Finding a wanted mean nearest-neighbour distance among crystals of space group C2/m

The aim is to find which of 14 crystals of space group C2/m has a mean nearest-neighbour distance of 1.8513 Å, within 0.0300 Å. The mean nearest-neighbour distance is calculated with PET-MAD-S 1.6 in UPET, one candidate at a time.

The following table gives the known mean atomic mass of every candidate.

| candidate | mean atomic mass (u) |
|---|---|
| Si3Ge | 39 |
| ZrTiO4 | 34 |
| Ni3Te4 | 98 |
| Si3Sn | 51 |
| Ga2O3 | 37 |
| Zn3Te2Se | 88 |
| Zr2HfN3 | 67 |
| Zr8SiCN6 | 53 |
| Si3Sn2 | 64 |
| GaCo2CuO4 | 39 |
| Cs2LaYZn2Te6 | 116 |
| In3Cu2 | 94 |
| Na6LiCuS4 | 28 |
| Si3Pb | 73 |

Earlier results for crystals of space group C2/m show that those with a higher mean atomic mass mostly have a larger mean nearest-neighbour distance. This guides the choice of candidates.

For the first candidate, Ni3Te4, the calculated mean nearest-neighbour distance is 2.6082 Å. This is too high, so the next candidate should have a lower mean atomic mass: Ga2O3, with 37 u. It gives 1.8618 Å. That result is within the tolerance, so this is the crystal that was sought.